**Finding the biaxial strain in the (0001) plane that gives NaRhO2 (R-3m) a set density**

The task was to find the biaxial strain in the (0001) plane that brought the density of NaRhO2 (R-3m) to 5.946 g/cm³, within 0.020 g/cm³. Calculations were done with PBEsol in GPAW. Only the settings -3, -1.5, 0, +1.5 and +3 % were accessible to the calculations.

Starting at 0 %, we obtained 6.052 g/cm³. Because stretching a crystal usually lowers its density, and the value so far was too high, we moved to +1.5 %. It gave 5.955 g/cm³. It was within the tolerance, so the search stopped there.